## Matching a required mean nearest-neighbour distance within crystals of four elements

Candidates are taken from 15 crystals of four elements and calculated one by one with UPET at the PET-OMat-S level, until one has a mean nearest-neighbour distance within 0.0300 Å of 2.0562 Å. The candidates and their known mean atomic mass:

| candidate | structure | mean atomic mass (u) |
|---|---|---|
| Ba2InAsO6 | P4/mmm | 56 |
| LiCe2ZnIn2 | P-6m2 | 97 |
| AlRhRuMo | P4mm | 82 |
| Li2CrCoO4 | C2/m | 24 |
| Ga2B2SbP3 | Fmm2 | 47 |
| MnFeNiPt5 | Immm | 143 |
| Al4In2P5N | Cm | 42 |
| Na2NiGeO4 | P-3m1 | 30 |
| TaNbWC3 | P-62m | 82 |
| Li2MnCoP2 | P-4m2 | 32 |
| CaGaGeH | P3m1 | 46 |
| CaZnCr4S8 | F-43m | 41 |
| BaCaMg4P4 | P2/m | 40 |
| Pd2Ir2SiGe | P-6m2 | 116 |
| Cu2ZnSnSe4 | Ama2 | 78 |

In earlier results for crystals of four elements, mean atomic mass and mean nearest-neighbour distance mostly rise together: a higher mean atomic mass means a larger mean nearest-neighbour distance. This informs which candidate is tried.

The search starts with Li2MnCoP2, which gives 2.3554 Å. Too high. Next candidate with a lower mean atomic mass: Li2CrCoO4 (24 u), result 1.9819 Å. A straight line through the last two results puts the target at a mean atomic mass of about 26 u. Of the candidates left, Na2NiGeO4 comes nearest, at 30 u, and it gives 2.0644 Å. This is the crystal being searched for, and the search ends.